Among 11 crystals of space group R32, we look for a crystal whose band gap equals 1.03 eV within 0.20 eV. Each candidate is calculated in turn with r2SCAN in VASP. The calculations start from structures relaxed with PBEsol.

The table collects the mean atomic mass of the candidates, which we know before starting.

\begin{tabular}{lr}
\hline
candidate & mean atomic mass (u) \\
\hline
V2In3As3 & 83.9 \\
Sc2ZrPbO6 & 48.4 \\
LaLuIn2O6 & 64.0 \\
BaSc2SnO6 & 44.2 \\
ZnSiO3 & 28.3 \\
NaLiTa2Se6 & 86.6 \\
BaZrAl2O6 & 37.9 \\
LuAl2BO6 & 33.6 \\
SnPbBi2O6 & 84.0 \\
Na2NbAsO6 & 31.0 \\
Au5Sn & 183.9 \\
\hline
\end{tabular}

The choice follows a trend from earlier results for crystals of space group R32: those with a higher mean atomic mass mostly show a smaller band gap. For LaLuIn2O6, the first candidate, we obtain a band gap of 3.38 eV. The value exceeds the target, and we choose SnPbBi2O6, whose mean atomic mass is higher at 84.0 u. It gives 1.09 eV. This crystal meets the requirement, and no further candidates need checking.